## Finding a crystal with a specified maximum zone-centre phonon frequency without LO shift among crystals that contain bismuth

We screen 9 crystals that contain bismuth for a maximum zone-centre phonon frequency without LO shift of 821 cm⁻¹, with a tolerance of 30 cm⁻¹. Each calculation uses PET-MAD-S 1.6 in UPET and treats a single candidate. We list the candidates together with their known mean atomic masses.

| candidate | mean atomic mass (u) |
|---|---|
| TaNb5Bi6 (Cm) | 158.3 |
| Ba4BiSb (I4mm) | 146.7 |
| Cs2RbBiH6 (Fm-3m) | 56.6 |
| HgGeBi2 (P3m1) | 172.8 |
| Zn6AlBi (R-3m) | 78.5 |
| Sc6GaBiC2 (P4/mmm) | 57.2 |
| BaCdBiF (P4/nmm) | 119.4 |
| ZnSiBi2 (P3m1) | 127.9 |
| TiCrBi2O8 (I-4) | 53.8 |

In earlier results for crystals that contain bismuth, a higher mean atomic mass usually accompanies a lower maximum zone-centre phonon frequency without LO shift. Candidates are chosen with this in mind.

The first candidate is BaCdBiF. Its maximum zone-centre phonon frequency without LO shift comes out as 213 cm⁻¹.

The result undershoots. A lower mean atomic mass should help, so we take TiCrBi2O8 (53.8 u). It returns 834 cm⁻¹.

This lies within the tolerance, so this crystal is the one looked for.